Among 13 crystals of space group Imm2, we look for one with a transverse speed of sound of 3.5 km/s, within 0.1 km/s. The transverse speed of sound is calculated for one candidate at a time with r2SCAN in the unnamed plane-wave code. Earlier calculations already provide the mean nearest-neighbour distance of each candidate, as listed below.

| candidate | mean nearest-neighbour distance (Å) |
|---|---|
| Ga3AsP2 | 2.373 |
| Cu2SiTe3 | 2.537 |
| Cu2GeTe3 | 2.566 |
| TaVN2 | 2.116 |
| In3AsP2 | 2.570 |
| Mg3SeS2 | 2.471 |
| Ga5AsP3N | 2.271 |
| NaLi2Lu3Rh3Sb3 | 2.821 |
| LuYAl2O6 | 1.949 |
| ZrAu7Pt | 2.809 |
| AlInBSb3 | 2.550 |
| VWN2 | 2.112 |
| SiGe3Sn2 | 2.486 |

Earlier results for crystals of space group Imm2 show that those with a larger mean nearest-neighbour distance mostly have a lower transverse speed of sound. This trend guides the choice among the candidates.

1. First in line is AlInBSb3, with a result of 2.5 km/s.
2. To bring the value up toward the target, we take Ga5AsP3N, with a smaller mean nearest-neighbour distance of 2.271 Å. Its result is 3.6 km/s.

This is close enough to the target of 3.5 km/s, so this crystal is the one the search was looking for, found after two runs.